### Screening crystals that contain magnesium for a chosen minimum direct gap

The aim was to find, among 13 crystals that contain magnesium, one whose minimum direct gap is 3.0 eV to within 0.1 eV. I used SCAN in VASP 6.6.1 and calculated one candidate at a time. I had relaxed the crystal structures with PBEsol before these calculations. Below, each candidate is listed with its known mean atomic mass.

```
candidate,structure,mean atomic mass (u)
Mg2TeS,P3m1,52.1
Mg2Pb3SeS4,R3m,87.7
MgZnAl4S8,F-43m,32.4
Mg7Se2S5,I-4m2,34.9
MgZnGe2O4,P3m1,37.4
MgCd4Te2Se3,R3m,96.6
MgZr2PbO6,P4/mmm,51.0
MgZnIn4O8,F-43m,48.4
MgCdS2,P3m1,50.2
MgTiB2O6,R-3,19.0
MgZn3S4,Cm,43.6
NaMgVO4,Cmcm,23.2
Mg2ZnCdO4,P3m1,36.3
```

For crystals that contain magnesium, earlier results indicate that a higher mean atomic mass mostly goes with a smaller value of minimum direct gap, and I chose the candidates with this in mind.

For the first candidate, NaMgVO4, the minimum direct gap is 4.0 eV. Too high, so I looked for a higher mean atomic mass and took MgZn3S4 (43.6 u). The result is 3.0 eV. This crystal is the one I was looking for.